Finding the share of Nb replaced by V that gives NbC (rock salt) the wanted lattice parameter b

At which share of Nb replaced by V does the lattice parameter b of NbC (rock salt) reach 3.0690 Å, within 0.0100 Å? I answer this question with PBEsol calculations in Quantum ESPRESSO. For this question, I am limited to 0, 33.3, 66.7 and 100 %.

My first run is at 66.7 %. The result is 2.9930 Å. That is too low, and a single run does not tell me which way to go, so I make a second run at 100 %. It gives 2.9116 Å. The linear estimate from the last two runs puts the target at about 36 %. The nearest setting I can use is 33.3 %, and there I get 3.0734 Å. The result is close enough to the target, so I end the search after three runs.